# Searching point defects in crystals that contain silicon for a target maximum gap near the Fermi level

The target is a maximum gap near the Fermi level of 1.3 eV, with a tolerance of 0.1 eV, among 9 point defects in crystals that contain silicon. Each candidate is calculated in turn with SG4 in VASP. From earlier calculations, the candidates have the following values of the distance to the site's neighbours.

| candidate | crystal structure | defect | mean distance to neighbours (Å) |
|---|---|---|---|
| MgCu2SiSe4 | Pmn2_1 | S-doped, cell of 32 atoms | 2.2840 |
| SrSiO3 | cubic perovskite | Bi-doped, cell of 40 atoms | 2.2785 |
| Sc2Si2O7 | C2/m | Lu-doped, cell of 33 atoms | 2.2276 |
| CdCu2SiS4 | Pmn2_1 | Ag-doped, cell of 32 atoms | 2.4897 |
| ZrSiO4 | I4_1/amd | Ge-doped, cell of 36 atoms | 1.7318 |
| ZnCuAgSiTe4 | I-4 | B-doped, cell of 32 atoms | 2.2980 |
| SiC | P3m1 | Ge-doped, cell of 70 atoms | 2.1837 |
| ScSiSe3 | – | Ge-doped, sheet, cell of 40 atoms | 2.3555 |
| Ca2SiO4 | I4/mmm | Ga-doped, cell of 35 atoms | 1.9321 |

For point defects in crystals that contain silicon, earlier results suggest that the maximum gap near the Fermi level is mostly smaller where the distance to the site's neighbours is larger. Candidates are chosen with this in mind.

First in line is Ge-doped ScSiSe3, with a maximum gap near the Fermi level of 1.1 eV.

With the result too low, B-doped ZnCuAgSiTe4 follows, having a smaller distance to the site's neighbours of 2.2980 Å. It gives 0.2 eV.

Contrary to the rule of thumb, B-doped ZnCuAgSiTe4 took the value further from the target. Clearly distance to the site's neighbours does not decide everything, and the search continues. Since the value is below the target, a candidate with a smaller distance to the site's neighbours is chosen: Ge-doped SiC, at 2.1837 Å. Its result is 1.2 eV.

This is the crystal that was looked for, so the search ends here.